Which of the crystals of space group I-4 has the wanted band gap

The task: find, among 10 crystals of space group I-4, a crystal whose band gap equals 2.37 eV to within 0.20 eV. HSEsol calculations in VASP handle one candidate at a time. A relaxation with r2SCAN provides the crystal structures used here. For each candidate, the mean atomic mass is already known:

| candidate | mean atomic mass (u) |
|---|---|
| CuAg2AsS4 | 60.3 |
| YV2InO8 | 36.1 |
| Cu2AgAsS4 | 54.8 |
| ZrHfNbVO8 | 45.1 |
| Cu2ZnSnSe4 | 78.4 |
| Si4Ge5Sn | 59.4 |
| LuYV2O8 | 41.1 |
| LiGeBO4 | 22.1 |
| CuAgHgSnSe4 | 100.8 |
| GaIn4As5 | 90.4 |

We let earlier results guide the choice: for crystals of space group I-4, the band gap is mostly smaller where the mean atomic mass is higher.

LiGeBO4 comes first. Its band gap is 6.71 eV. Since the value is too high, we choose Cu2ZnSnSe4, with a higher mean atomic mass of 78.4 u, and obtain 0.71 eV. A linear estimate from the last two results suggests a mean atomic mass of roughly 62.8 u. The closest remaining candidate is CuAg2AsS4 (60.3 u), which yields 1.30 eV. A straight line through the last two results places the target at a mean atomic mass of about 27.5 u. Among the remaining candidates, YV2InO8 comes nearest, with 36.1 u, and gives 3.49 eV. Fitting a straight line to the last two results places the target at a mean atomic mass of about 48.5 u. ZrHfNbVO8, at 45.1 u, is the closest of those left, and its result is 2.42 eV. The result satisfies the target 2.37 eV, so the search ends here. It takes five runs.